Which share of Sb replaced by Bi gives LaSb (rock salt) a volume per atom of 34.0 Å³, within 0.1 Å³? To find out, we ran PBEsol calculations in VASP at several settings. The available settings for this search are 0, 25, 50, 75 and 100 %, so the answer has to be taken from these alone.

Starting at 100 %, we obtain 35.2 Å³. The starting setting was at one end of the range, and the value it produced is too high. This leaves only settings on one side to try. We therefore continue with 75 %, which yields 34.8 Å³.

Drawing a straight line through the two most recent points gives roughly 25 % for the target. The closest setting we can use is 25 %, and it yields 33.9 Å³. This is within the tolerance, and the search ends with three runs in total.